Finding the pressure that gives Hf2CoNi2Si4 (Imm2) a chosen density of states near the Fermi level

At what pressure does the density of states near the Fermi level of Hf2CoNi2Si4 (Imm2) reach 0.415 states/eV per atom, to within 0.010 states/eV per atom? We answer this with SCAN calculations in VASP. Calculations are available only at 0, 2.5, 5 and 10 GPa, so the answer has to be one of these settings.

The search opens with a run at 0 GPa, which gives 0.606 states/eV per atom. The first run used a setting at the end of the available range, and its result was too high. Only settings on one side therefore remain, and the next to try is 2.5 GPa, which gives 0.590 states/eV per atom. The last step went the right way but not far enough, so we move on to 10 GPa. It gives 0.411 states/eV per atom. We have thus reached 0.415 states/eV per atom within the tolerance, and the search finishes here. If we interpolate between the runs, we find that precisely 0.415 states/eV per atom corresponds to about 9.83 GPa.